Matching a target formation energy among crystals that contain cadmium

Which of 13 crystals that contain cadmium had a formation energy of -0.739 eV/atom, to within 0.060 eV/atom, was determined by calculating one candidate at a time with r2SCAN+rVV10 in the unnamed plane-wave code. The candidates and their known values of mean atomic mass were as follows.

```
candidate,mean atomic mass (u)
Cd4HgS5 (Imm2),81.1
Zn2Cd2SeS3 (P3m1),66.3
ZnCd2S3 (Imm2),64.4
ZnCdPb2O4 (I4mm),82.0
Mg2Zn3CdO6 (R3),37.8
MgCdTe2 (R3m),98.0
CdSiO3 (R-3),37.7
In2CdSnO6 (P-6m2),55.7
MgZnCd2O4 (Amm2),47.3
Cd2TeSe (P3m1),107.8
CdSnTe2 (P4mm),121.6
CdSnO3 (R-3),55.8
CdSn2Se2S (P3m1),90.0
```

The choice of candidates followed earlier results for crystals that contain cadmium, in which a higher mean atomic mass mostly came with a higher formation energy.

First, CdSnO3 was calculated, giving -1.710 eV/atom.

This was too low, so a crystal with a higher mean atomic mass came next: MgCdTe2, with 98.0 u. It gave -0.768 eV/atom.

This crystal met the tolerance, and the search stopped after two runs.